### Which of the films with (010) faces that contain oxygen has the electron affinity we want

Among 8 films with (010) faces that contain oxygen, is there one whose electron affinity comes to 4.5 eV, within 0.1 eV? The electron affinity of each candidate is worked out in turn, using r2SCAN in the unnamed plane-wave code. For each candidate, the band gap has already been calculated. Those values are as follows.

\begin{tabular}{lrrr}
\hline
candidate & crystal structure & film & band gap (eV) \\
\hline
Mg2ZnCdO4(010) & Amm2 & 16.0 Å & 1.3 \\
PbO2(010) & – & 15 Å, O at the surface & 0.4 \\
SrSO3(010) & P2\_1/m & 13.1 Å & 4.5 \\
NaHO(010) & P2\_1/m & 8.4 Å & 3.3 \\
SrZnO2(010) & Pnma & 8.3 Å & 2.0 \\
Na2LiRh3O6(010) & C2/m & 14.1 Å & 0.2 \\
ZnPbO2(010) & P2\_1/m & 5.5 Å & 2.9 \\
ThTi2O6(010) & C2/m & 5.7 Å & 3.3 \\
\hline
\end{tabular}

Previous results for films with (010) faces that contain oxygen suggest a useful rule: where the band gap is larger, the electron affinity is mostly smaller. The search makes use of this. The first candidate is ZnPbO2(010), with an electron affinity of 2.4 eV. Too low, so we turn to a smaller band gap, choosing Mg2ZnCdO4(010) (1.3 eV), which gives 4.5 eV. This is the crystal being sought, so the search ends here.